# Finding a crystal with a given density among crystals of space group P2/m

The target is a density of 7.357 g/cm³, within 0.200 g/cm³. The candidates are 13 crystals of space group P2/m. Each is calculated in turn with PBE in the unnamed plane-wave code. For every candidate, the mean atomic mass is already known. It is listed below.

| candidate | mean atomic mass (u) |
|---|---|
| Pb4TeSeSO | 135.4 |
| Ge3Sn | 84.1 |
| Ti3TaO8 | 37.7 |
| ZrHfMo2O8 | 49.1 |
| Co2Cu | 60.5 |
| RhIr3O8 | 67.3 |
| TiTaRu2Si4 | 67.9 |
| KLaZrTiO6 | 41.3 |
| Cd4Te2SeS | 102.0 |
| NaLaZrTiO6 | 39.7 |
| AlAuSb4O12 | 50.2 |
| Mg3ZnO4 | 25.3 |
| LiLaZrTiO6 | 38.1 |

For crystals of space group P2/m, mean atomic masses and densities mostly rise together in earlier results. So a higher mean atomic mass points to a higher density. The choice follows this rule. The first candidate is NaLaZrTiO6. Its density comes out as 5.124 g/cm³. This is too low. So a crystal with a higher mean atomic mass comes next. That is Ge3Sn, with a mean atomic mass of 84.1 u. It gives 5.193 g/cm³. The result lies below the target. So we move to a higher mean atomic mass. Pb4TeSeSO, with 135.4 u, gives 7.987 g/cm³. The result lies above the target. So we move to a lower mean atomic mass. Cd4Te2SeS, with 102.0 u, gives 6.668 g/cm³. Result: no crystal found. According to the rule that guided the search, the mean atomic mass should fall between 102.0 u and 135.4 u. The untried candidates all lie outside this range. The nearest value came from Pb4TeSeSO, with 7.987 g/cm³. In total, four runs were made.